Among 14 crystals of space group Cm that contain sulfur, one with a density of 4.28 g/cm³, within 0.10 g/cm³, is wanted. Calculations with PBE in SIESTA treat one candidate at a time. The table below lists the mean atomic masses of the candidates, which are already known.

```
candidate      mean atomic mass (u)
ZnPb4Te3S2                   134.11
Co3Ni3Sn4TeS3                 75.11
Zr4Se3S5                      63.51
Zn3HgS4                       65.62
Sn3TeSeS                      99.13
HgPb4SeS4                    123.66
Ge3TeSeS                      76.09
Zn3Cd2SeS4                    62.82
ZnHgS2                        82.52
Mg3HgSe2S2                    61.95
Cd8Te6SeS                    110.99
Hg4Se3S                      133.92
Be3HgS4                       44.48
Mg2Zn2SeS3                    44.32
```

Earlier results for crystals of space group Cm that contain sulfur show that those with a higher mean atomic mass mostly have a higher density. This trend guides the choice of the next candidate.

Starting with Mg3HgSe2S2, we obtain 3.89 g/cm³.

This is too low, so a crystal with a higher mean atomic mass comes next. It is Co3Ni3Sn4TeS3, with a mean atomic mass of 75.11 u, and it gives 7.38 g/cm³.

By a linear estimate from the last two results, the target corresponds to a mean atomic mass near 63.42 u. The closest remaining candidate is Zr4Se3S5 (63.51 u), which yields 4.26 g/cm³.

The target is reached with Zr4Se3S5, which gives 4.26 g/cm³.